At which pressure does the lattice parameter c of GeSn (wurtzite) come to 7.150 Å, within 0.004 Å? Runs with PET-OMat-S in UPET were made to find out. No runs were possible between or beyond the listed settings, which were 0, 0.5, 1 and 1.5 GPa.

At 0 GPa, the first run gave 7.201 Å. So far the value had been too high. It is known that pressure usually shortens the lattice parameters. On that basis 0.5 GPa was chosen next, and it gave 7.177 Å. The last two runs, joined by a straight line, met the target near 1.06 GPa. The next run used 1 GPa, as near as was available, and gave 7.150 Å. This was within the tolerance, and the search ended after three runs.